# Determination of the thickness of a film with (11-20) faces at which Ga3As2P (P3m1) attains a target ionisation energy

Calculations with PBE in SIESTA were used to find the thickness of a film with (11-20) faces that brings the ionisation energy of Ga3As2P (P3m1) to 4.97 eV within 0.01 eV. All crystal structures were relaxed beforehand with PBEsol. Within this data set, the setting takes the values 3.9, 5.9, 7.9 and 9.9 Å only.

At 9.9 Å, the first calculation yields 4.92 eV. An end setting was used first and its value is too low. Only one side is left to search, and 5.9 Å comes next, with 5.01 eV. With the target between the values at 5.9 Å and 9.9 Å, the next setting is 7.9 Å. The result is 4.97 eV. This is within the tolerance, and the search ends after three runs.